**Target density of states near the Fermi level for Al2Cu (I4/mcm): search over share of Cu replaced by V**

The search looks for the share of Cu replaced by V that brings the density of states near the Fermi level of Al2Cu (I4/mcm) to 0.386 states/eV per atom within 0.009 states/eV per atom, using r2SCAN calculations in the unnamed code. Each run must use one of the following settings: 0, 6.25, 12.5 and 25 %.

At 6.25 %, the first calculation gives 0.362 states/eV per atom. To find the direction from a result that is too low, a second run is made at 12.5 %, giving 0.388 states/eV per atom. The tolerance is met, which completes the search after two runs. An exact value of 0.386 states/eV per atom would lie at about 12.02 %, by interpolation.